## Matching a required density within crystals that contain tellurium

Candidates: 12 crystals that contain tellurium. The density of each is calculated in turn with MACE-MPA-0+D3(BJ) in MACE 0.3.16 until one reaches 4.67 g/cm³ within 0.10 g/cm³.

The table below gives the mean atomic mass of every candidate, which is known beforehand.

| candidate | mean atomic mass (u) |
|---|---|
| MgHg4Te5 (Imm2) | 146 |
| Al4Ga2In2Te3Se5 (Pm) | 78 |
| MgZnCd2Te4 (P3m1) | 103 |
| SrTe (rock salt) | 108 |
| Sb3AsTe4Se2 (R3m) | 111 |
| MnBi2Te2Se2 (R3m) | 127 |
| CdHgTeSe (R3m) | 130 |
| W3MoTe3SeS4 (Pm) | 103 |
| BiSbTe3 (P2_1/m) | 143 |
| K2LaAlTe4 (C2/m) | 94 |
| Ga2In2TeSe3 (P3m1) | 92 |
| Ag2HgSiTe3Se (Cm) | 113 |

Within crystals that contain tellurium, earlier results link a higher mean atomic mass to a higher density in most cases. The selection relies on this.

First run: MnBi2Te2Se2, giving 7.47 g/cm³. Since the value exceeds the target, Al4Ga2In2Te3Se5 is chosen next for its lower mean atomic mass of 78 u. Result: 4.66 g/cm³. This crystal meets the target of 4.67 g/cm³ within tolerance. The search ends after two runs.